The task: find one of 9 crystals of space group P3m1 that contain sulfur whose volume per atom is 25.3 Å³, within 0.3 Å³. We calculate candidates one by one with revPBE in VASP. Each candidate comes with a known mean atomic mass, listed below.

| candidate | mean atomic mass (u) |
|---|---|
| SnPb2SeS2 | 112.7 |
| Mg4Te2SeS | 57.9 |
| GePb2SeS2 | 105.0 |
| MgPb2SeS2 | 97.0 |
| Zn5HgS6 | 60.0 |
| Zn5CdS6 | 52.6 |
| Zn5SnS6 | 53.2 |
| MgZn5S6 | 45.3 |
| Zn5PbS6 | 60.5 |

The choice follows a trend from earlier results for crystals of space group P3m1 that contain sulfur: a higher mean atomic mass mostly comes with a larger volume per atom.

First we calculate Zn5SnS6. We get 22.6 Å³. We need a higher value, so we move to a higher mean atomic mass. Zn5PbS6 has 60.5 u and gives 22.8 Å³. This is too low. So we pick a crystal with a higher mean atomic mass: GePb2SeS2, with 105.0 u. It gives 26.6 Å³. Fit a straight line to the last two results. The target sits at a mean atomic mass of about 89.8 u. MgPb2SeS2, with 97.0 u, is the best match left and yields 25.4 Å³. That matches the target of 25.3 Å³, and we stop here after four runs.